We are looking for a crystal with a band gap of 0.567 eV, give or take 0.030 eV, among 8 crystals of space group P3m1 that contain sulfur. Each candidate is calculated in turn with PBEsol, using PySCF. These runs used structures relaxed previously with r2SCAN. The mean atomic mass is available for all the candidates, as follows.

| candidate | mean atomic mass (u) |
|---|---|
| Hg2SeS | 128.05 |
| Cd4SeS3 | 78.10 |
| LiSbS2 | 48.21 |
| Zn2SeS | 60.45 |
| ZnCdSeS | 72.21 |
| Hg4SeS3 | 122.19 |
| ZnPbSeS | 95.90 |
| Cd2SeS | 83.96 |

Previous results suggest that, for crystals of space group P3m1 that contain sulfur, the band gap is mostly smaller where the mean atomic mass is higher. Candidates are picked with this in mind. The first candidate is Cd4SeS3, and its band gap comes out as 0.629 eV. Above target, hence a candidate with a higher mean atomic mass: Cd2SeS, with 83.96 u, giving 0.576 eV. This crystal is the one sought, and the search ends.